At which strain along [110] under uniaxial stress does the volume per atom of ZrTi2Pb3O9 (P4mm) reach 14.221 Å³, within 0.020 Å³? This is answered by calculations with SevenNet-l3i5 in SevenNet 0.13.0. We can perform runs at 0, +1, +2 and +3 %, but at no other settings.

We begin at 0 %, which yields 14.502 Å³.

The value obtained at the extreme setting used first is too high. This leaves only the settings on one side to be examined, beginning with +1 %, for which the calculation gives 14.376 Å³.

Assuming a straight-line dependence through the last two runs, the target would be met at about +2.2 %. At +2 %, the nearest available setting, the result is 14.210 Å³.

The deviation from the target is now within the tolerance. The search therefore ends after three runs.